### Which of the crystals that contain indium has the wanted minimum direct gap

Which of these 10 crystals that contain indium has a minimum direct gap of 1.3 eV, within 0.1 eV? To find out, we calculate the minimum direct gap candidate by candidate, with WC in SIESTA 5.4.2. All structures had first been relaxed with PBE, and the calculations were then done on those structures. Below, the candidates are listed with their mean atomic mass, which we know beforehand.

```json
[
  {"candidate": "Ba2InPO6", "structure": "P4/mmm", "mean atomic mass (u)": 51.6},
  {"candidate": "Sc4InN5", "structure": "C2/m", "mean atomic mass (u)": 36.5},
  {"candidate": "Al3In3AsP5", "structure": "Pmm2", "mean atomic mass (u)": 54.6},
  {"candidate": "Sr2In2O5", "structure": "Ima2", "mean atomic mass (u)": 53.9},
  {"candidate": "Sc2In3BN6", "structure": "Cm", "mean atomic mass (u)": 44.1},
  {"candidate": "AlIn3N4", "structure": "C2/m", "mean atomic mass (u)": 53.4},
  {"candidate": "AlIn5P6", "structure": "P-4m2", "mean atomic mass (u)": 65.6},
  {"candidate": "AlIn5N6", "structure": "P31m", "mean atomic mass (u)": 57.1},
  {"candidate": "AlInAsP", "structure": "P-4m2", "mean atomic mass (u)": 61.9},
  {"candidate": "AlGaInP3", "structure": "Cm", "mean atomic mass (u)": 50.7}
]
```

To choose among the candidates, we use a trend seen in earlier results for crystals that contain indium: those with a higher mean atomic mass mostly show a smaller minimum direct gap.

We start the search with AlIn5N6 and obtain 0.2 eV. That lies below the target, so we look for a lower mean atomic mass. The choice is Sc4InN5, whose mean atomic mass is 36.5 u, and the result is 1.3 eV. This is close enough to the target, so we have found the crystal in question.